# Searching crystals that contain zirconium for a target density

The question is which of 11 crystals that contain zirconium reaches a density of 3.446 g/cm³, within 0.200 g/cm³. I compute the candidates one by one with optB86b-vdW in VASP 6.6.1.

Below, the candidates are listed with their known mean atomic mass.

| candidate | structure | mean atomic mass (u) |
|---|---|---|
| ZrTiO4 | P-4m2 | 33.85 |
| YZrPt4 | F-43m | 160.08 |
| ZrC | rock salt | 51.62 |
| ZrB2 | P6/mmm | 37.61 |
| LuZrN2 | R-3m | 73.55 |
| ZrGe | rock salt | 81.93 |
| Zr2TiSnS8 | C2/m | 50.46 |
| BaZrO3 | cubic perovskite | 55.31 |
| ZrTiS6 | Pm | 41.43 |
| ZrHfC2 | R-3m | 73.43 |
| ZrTe | zinc blende | 109.41 |

I chose candidates with this in mind: among crystals that contain zirconium, earlier results show that the density is mostly higher where the mean atomic mass is higher. The first candidate is ZrTe, with a density of 5.360 g/cm³. Since the value is above the target, I choose ZrGe, whose mean atomic mass is lower at 81.93 u. Its result is 6.678 g/cm³. Contrary to the rule of thumb, ZrGe took the value further from the target. The mean atomic mass clearly does not decide everything, and I go on. Since the value is above the target, I choose ZrTiS6, whose mean atomic mass is lower at 41.43 u. Its result is 3.514 g/cm³. With this result, the search is complete. This is the crystal I was after.